**Search over strain along [100] under uniaxial stress for a chosen volume per atom of Sr4Ti3O10 (I4/mmm)**

Target: a volume per atom of 12.45 Å³ for Sr4Ti3O10 (I4/mmm), within 0.01 Å³. Setting varied: strain along [100] under uniaxial stress. Each run is calculated with PBEsol in VASP. Calculations can be performed at -1.6, -0.8, 0, +0.8 and +1.6 % only.

Starting at +1.6 %, the run returns 12.61 Å³. The current value is too high. Since stretching a crystal usually gives it more volume, the next run uses 0 %, which gives 12.50 Å³. Drawing a straight line through the last two results puts the target near −0.73 %. The next run uses −0.8 % and gives 12.44 Å³. This is within the tolerance of the target, and the search ends after three runs.